Locating a required maximum zone-centre phonon frequency without LO shift among crystals of space group P4/mmm that contain iridium

Target: a maximum zone-centre phonon frequency without LO shift of 165.66 cm⁻¹ ± 10.00 cm⁻¹. Candidates: 16 crystals of space group P4/mmm that contain iridium. Method: PBE, VASP 6.6.1, one candidate per run. The table below lists the mean nearest-neighbour distance of each candidate, taken from earlier calculations.

| candidate | mean nearest-neighbour distance (Å) |
|---|---|
| Co2AgIr | 2.6543 |
| IrRuSi2 | 2.5675 |
| Al2CoIr | 2.5226 |
| Ga2Ir | 2.5973 |
| RhIr | 2.7188 |
| TaCo2Ir | 2.6427 |
| Al2PtIr | 2.6388 |
| TaIr | 2.8127 |
| Co2IrRu | 2.5851 |
| PdIr | 2.7461 |
| Co2NiIr | 2.5225 |
| Al3RhIr2 | 2.6021 |
| AlCo2Ir | 2.5016 |
| Al2Ir | 2.5645 |
| IrW | 2.7758 |
| IrRu | 2.7075 |

Among crystals of space group P4/mmm that contain iridium, earlier calculations indicate that a larger mean nearest-neighbour distance usually goes with a lower maximum zone-centre phonon frequency without LO shift, and the search is guided accordingly.

Candidate 1: Ga2Ir. Result: 232.22 cm⁻¹. The result exceeds the target. The next candidate therefore has a larger mean nearest-neighbour distance: TaCo2Ir (2.6427 Å), which gives 230.44 cm⁻¹. Since the value lies above the target, IrRu is chosen for its larger mean nearest-neighbour distance of 2.7075 Å. Its result is 167.42 cm⁻¹. This crystal is therefore the one sought, and no further candidates are examined.